Finding the right biaxial strain in the (001) plane for a target volume per atom of NbFePb2O6 (P4/mmm)

For NbFePb2O6 (P4/mmm), which biaxial strain in the (001) plane brings the volume per atom to 13.141 Å³, give or take 0.030 Å³? We find out by running CHGNet 0.3.0 in the chgnet package. Only the settings -2.4, -1.2, 0, +1.2 and +2.4 % can actually be computed here.

At 0 %, the first result is 13.328 Å³. We are too high at the moment. Recall that stretching a crystal usually gives it more volume. Following that, we try −2.4 % next, which gives 12.959 Å³.

A linear estimate from the last two points puts the target near −1.2 %, so we run at −1.2 %, the closest setting, and get 13.146 Å³. This is within the tolerance, and no further runs are needed.